For 13 crystals that contain lithium, the question is which one reaches a band gap of 0.84 eV within 0.20 eV. One candidate after another is calculated with PBEsol, using FLEUR. The table below gives the mean atomic mass of each candidate, which is available in advance.

\begin{tabular}{lrr}
\hline
candidate & structure & mean atomic mass (u) \\
\hline
LiCuAgS2 & I-4m2 & 48 \\
LiCl & rock salt & 21 \\
Li4I3Br & Pm-3m & 61 \\
LiZnSb & half-Heusler & 65 \\
NaLi3Br4 & Pm-3m & 45 \\
NaLiSe & P4/nmm & 36 \\
Li4In2SbAs & P4/mmm & 57 \\
Li3Hf2Ir3B & R3m & 107 \\
LiBiO3 & R3c & 53 \\
Li3As & Fm-3m & 24 \\
LiAuAsCl & Pmmn & 79 \\
LiNiO2 & P4/mmm & 24 \\
Li2O & Pn-3m & 10 \\
\hline
\end{tabular}

Earlier results for crystals that contain lithium show that those with a higher mean atomic mass mostly have a smaller band gap, and this guides the choice.

1. The first candidate is NaLi3Br4, with a calculated band gap of 4.62 eV.
2. This is too high, so a crystal with a higher mean atomic mass comes next: LiAuAsCl, whose mean atomic mass is 79 u. It gives 0.00 eV.
3. A linear estimate puts the target at a mean atomic mass of about 73 u. Of the remaining crystals, LiZnSb is nearest, at 65 u, and it yields 0.75 eV.

The result matches the target of 0.84 eV within the tolerance, so this is the crystal that was looked for.